**Finding the biaxial strain in the (0001) plane at which Zr (hcp) has the desired Fermi velocity**

To find the biaxial strain in the (0001) plane at which Zr (hcp) has a Fermi velocity of 3.012 ×10⁵ m/s (within 0.004 ×10⁵ m/s), I ran PBEsol calculations in PySCF. Calculations can only be done at -1, 0, +1 and +2 %.

The first run is at +2 % and gives 2.928 ×10⁵ m/s. The opening run was at the limit of the settings and gave too low a value. All other settings are therefore on the same side, and 0 % came next. It returned 2.971 ×10⁵ m/s.

Still short of the target, though moving the right way. A run further on at -1 % gives 3.013 ×10⁵ m/s. That meets the target within the tolerance, and the search ends there. The runs, interpolated, place exactly 3.012 ×10⁵ m/s at around -0.98 %.

Below is each run in turn, in the same order as in the text above.

| strain (%) | mean Fermi velocity (×10⁵ m/s) |
|---|---|
| 2 | 2.928 |
| 0 | 2.971 |
| -1 | 3.013 |